Finding the pressure that gives WMoO6 (Cmm2) a target lattice parameter b

At what pressure does WMoO6 (Cmm2) reach a lattice parameter b of 10.645 Å, to within 0.009 Å? Calculations with PBE in VASP can settle this. Only the following settings are available for the runs: 0, 3, 6 and 9 GPa.

The run at 0 GPa is the starting point, and it yields 10.826 Å.

At this point the result is too high. The physics helps here: pressure usually shortens the lattice parameters. So 3 GPa is the sensible next step, and it returns 10.764 Å.

Fitting a straight line to the last two runs suggests 8.8 GPa. The closest setting on offer is 9 GPa, and the result is 10.646 Å.

That meets the target within the tolerance, and the search ends here.

Below is a summary of every calculation mentioned above, listed in the order it was done.

| pressure (GPa) | b (Å) |
|---|---|
| 0 | 10.826 |
| 3 | 10.764 |
| 9 | 10.646 |